Question: which of 10 crystals that contain tantalum has a shear modulus of 55.2 GPa, within 5.0 GPa? The shear modulus is calculated with PET-OMat-S in UPET, one candidate at a time. From earlier calculations, the formation energy is known for every candidate. It is listed below.

```
candidate,structure,formation energy (eV/atom)
Ta2Ni5Pd5,Pmmm,-0.2782
Ta2WMo3C6,Cm,-0.1229
TaRu9W2,P-3m1,-0.0792
Ta3Al2W3C4,P-3m1,-0.2692
Ta2NbC3,Cmmm,-0.6030
ScTaMo4,F-43m,-0.0249
HfTa2C3,I4/mmm,-0.7828
Ta3Mn3Sb2,Pmm2,0.0767
Ta8Ni3Pt,P422,-0.2885
TaFe6Si6,P6/mmm,-0.4069
```

The choice rests on earlier results for crystals that contain tantalum. In these, the shear modulus mostly falls as the formation energy rises.

First candidate: Ta2NbC3, giving 174.0 GPa.

The result is above the target. So the next pick is Ta3Mn3Sb2, with a higher formation energy of 0.0767 eV/atom. It gives 60.2 GPa.

That is close enough to 55.2 GPa. This crystal is the answer.